The question is which of 10 crystals that contain calcium reaches a maximum zone-centre phonon frequency without LO shift of 211.42 cm⁻¹, to within 30.00 cm⁻¹. Each candidate is calculated separately with PBEsol, using Quantum ESPRESSO.

The following table gives the mean nearest-neighbour distance of the candidates, taken from earlier calculations.

| candidate | mean nearest-neighbour distance (Å) |
|---|---|
| CaHF (half-Heusler) | 2.3325 |
| Sr2CaTe3 (P-3m1) | 3.2320 |
| CaCl2 (Pnnm) | 2.7163 |
| CaFe2As2 (I4/mmm) | 2.4503 |
| Ca2Si (antifluorite) | 3.0701 |
| CaSeO4 (F-43m) | 1.8821 |
| Ca6GeO8 (Fm-3m) | 2.1693 |
| CaMo2As2 (I4/mmm) | 2.6963 |
| Ca2C (antifluorite) | 2.6871 |
| SrCa2P2 (P-3m1) | 2.8931 |

For crystals that contain calcium, earlier results give a useful rule: when the mean nearest-neighbour distance is larger, the maximum zone-centre phonon frequency without LO shift is mostly lower. The choice below follows this rule. The first calculation is for CaMo2As2 and gives 277.17 cm⁻¹. Too high. Following the rule of thumb, we pick CaCl2, with a larger mean nearest-neighbour distance of 2.7163 Å. The result is 248.28 cm⁻¹. To lower the result, we choose a larger mean nearest-neighbour distance. The candidate Ca2Si (3.0701 Å) gives 221.73 cm⁻¹. No further crystals need to be checked, because this result is within the tolerance. This crystal is the one that was looked for.